The question is which strain along [110] under uniaxial stress gives TiNb2N3 (I4/mmm) a uniaxial stress of -7.1 GPa, within a tolerance of 1.0 GPa. Each step is a calculation with PBE, carried out in VASP 6.6.1. Runs are available at -2, -1, +1 and +2 % and at no other settings.

Starting at -2 %, the calculation returns -13.8 GPa.

It is known that more stretching needs more tensile stress. Since the value found so far is too low, the search shifts accordingly to +1 %, where the result is 5.9 GPa.

Fitting a straight line to the last two points puts the target near -1.0 %. At -1 %, the nearest setting available, the result is -6.6 GPa.

This result is close enough to the target of -7.1 GPa, and the search stops.

For reference, all of these runs are collected here in the sequence in which they were made.

<table>
<tr><th>strain (%)</th><th>uniaxial stress (GPa)</th></tr>
<tr><td>-2</td><td>-13.8</td></tr>
<tr><td>1</td><td>5.9</td></tr>
<tr><td>-1</td><td>-6.6</td></tr>
</table>